### Which pressure gives TaNb3N4 (C2/m) the wanted mean nearest-neighbour distance

At which pressure does the mean nearest-neighbour distance of TaNb3N4 (C2/m) reach 2.1489 Å, within 0.0010 Å? We answer this with r2SCAN calculations in VASP. Only the settings 0, 2.5, 5 and 10 GPa are available for runs.

Starting at 5 GPa, the result is 2.1434 Å. The current result is too low, and pressure usually brings the atoms closer together. The search therefore moves to 0 GPa and obtains 2.1535 Å.

A straight line through the last two runs reaches the target at about 2.3 GPa. The nearest available setting is 2.5 GPa, which gives 2.1483 Å. With this result inside the tolerance, the search is complete.